We look for a crystal among 13 crystals of three elements whose band gap is 4.9 eV, within 0.2 eV. The band gap is calculated with LAK, using VASP 6.6.1, for one candidate after the other. The formation energy of each candidate is known from earlier calculations and is listed below.

| candidate | formation energy (eV/atom) |
|---|---|
| NbPtMo2 (P4/mmm) | -0.17 |
| SrZrO3 (P4mm) | -3.62 |
| VAlMo (I4mm) | -0.27 |
| MgZr2O5 (Cmcm) | -3.59 |
| ZrAlAu (half-Heusler) | -0.58 |
| AlCuTe2 (R3m) | -0.34 |
| InAlN2 (P4/mmm) | -0.33 |
| GePbC2 (P-4m2) | 1.03 |
| CaHF (half-Heusler) | -2.50 |
| SrHF (half-Heusler) | -2.50 |
| BaMgGa (P4/nmm) | -0.33 |
| Ge2Pb3C (P3m1) | 0.76 |
| TiSiGe (F222) | -0.31 |

Earlier results for crystals of three elements show that those with a higher formation energy mostly have a smaller band gap. We use this to guide the choice of the next candidate.

First, we calculate ZrAlAu. The result is 0.9 eV. Too low. The next choice is MgZr2O5, with a lower formation energy of -3.59 eV/atom, and it yields 5.0 eV. The search ends here, as this crystal matches what we were looking for.